For NiPt (P4/mmm), the shear strain between [001] and [100] is varied until the mean nearest-neighbour distance comes to 2.536 Å within 0.002 Å. Method: LDA, program: SIESTA. Calculations can be carried out at 0, +1.5, +3 and +4.5 % and at no other settings.

Run 1, at 0 %: 2.578 Å.

+1.5 % was chosen next, because the first run, made at one end of the range, had given a value that was too high and left settings on only one side. It gave 2.564 Å.

By a straight line through the two latest results, the target lies at about +4.5 %. The run at +4.5 %, nearest to it, gives 2.537 Å.

At +4.5 %, 2.537 Å lies within the tolerance. The search ends after three runs.